A target density of states near the Fermi level among films that contain tungsten

We search 12 films that contain tungsten for a density of states near the Fermi level of 0.723 states/eV per atom within 0.010 states/eV per atom, calculating each candidate separately with PBE in CP2K.

Earlier calculations give the mean nearest-neighbour distance of each candidate, listed below.

```
candidate        crystal structure                    film  mean nearest-neighbour distance (Å)
NbWO4(010)                       –  11 Å, O at the surface                               1.9664
WMoN(110)                   I4_1md                   7.5 Å                               2.0201
WN(10-10)                NiAs type                   4.9 Å                               2.1172
Ta2WN3(11-20)                    –   9 Å, W at the surface                               2.1434
TaWO4(100)                       –  10 Å, O at the surface                               1.9671
TaW(010)                      Cmmm                   9.2 Å                               2.7375
W3Mo2Si10(010)                Fmmm                   7.9 Å                               2.5511
WSi2(100)                   I4/mmm                   9.7 Å                               2.5736
TaWN2(010)                  Pmc2_1                   5.8 Å                               2.1129
TaW2(001)                     Fmmm                  20.3 Å                               2.7369
WMo2(001)                     Fmmm                  20.0 Å                               2.7128
W5Si5Ge3C2(110)                  –  12 Å, C at the surface                               2.2931
```

Among films that contain tungsten, a larger mean nearest-neighbour distance mostly goes with a higher density of states near the Fermi level, according to earlier results. The search uses this to pick candidates.

The first candidate is W3Mo2Si10(010), with a density of states near the Fermi level of 0.547 states/eV per atom.

To raise the value, the next candidate is TaW(010), with a larger mean nearest-neighbour distance of 2.7375 Å. It gives 0.823 states/eV per atom.

A linear estimate from the last two results places the target near a mean nearest-neighbour distance of 2.6700 Å. The closest remaining candidate is WMo2(001), at 2.7128 Å, which yields 0.718 states/eV per atom.

This is the crystal the search looks for, so the search stops.